## Search among crystals that contain gallium for a given elastic constant C13

Among 11 crystals that contain gallium, we search for one with an elastic constant C13 of 88.4 GPa, within 3.0 GPa. Candidates are calculated one at a time with PBE in VASP 6.6.1.

Each candidate's mean nearest-neighbour distance, as obtained in earlier calculations, is given in the table.

```
candidate          mean nearest-neighbour distance (Å)
AlGa2In2P5 (R3m)                                2.4271
Ga2BAs3 (P3m1)                                  2.2857
Al2Ga3InP6 (P3m1)                               2.3925
ScAl2GaN4 (P4mm)                                2.0217
Sc3GaN4 (R-3m)                                  2.2220
LuGaO3 (R3c)                                    2.0117
GaIn2P3 (P3m1)                                  2.4789
ZnGaInTe4 (I-4)                                 2.7069
AlGa2InO6 (P-3m1)                               1.9845
GaIn3S6 (R3)                                    2.5253
GaInN2 (P3m1)                                   2.0175
```

Earlier results for crystals that contain gallium show that those with a larger mean nearest-neighbour distance mostly have a lower elastic constant C13, which guides the choice.

GaIn3S6 comes first and gives 44.8 GPa. Too low, so we move to a smaller mean nearest-neighbour distance: Ga2BAs3, with 2.2857 Å, gives 33.4 GPa. With Ga2BAs3, the result moved away from the target despite its mean nearest-neighbour distance. The mean nearest-neighbour distance is thus only a partial guide, and the search proceeds. To raise the result, AlGa2InO6 is chosen for its smaller mean nearest-neighbour distance of 1.9845 Å. It gives 112.0 GPa. A straight line through the last two results puts the target at a mean nearest-neighbour distance of about 2.0749 Å. Of those left, ScAl2GaN4 comes nearest (2.0217 Å) and gives 147.1 GPa. ScAl2GaN4 takes the result further from the target, contrary to expectation from its mean nearest-neighbour distance. Other factors matter, and the search continues. Since the value exceeds the target, Sc3GaN4 follows, with a larger mean nearest-neighbour distance (2.2220 Å) and a result of 89.4 GPa. This is within tolerance of the target, 88.4 GPa, so this crystal is the one sought. The search took five runs.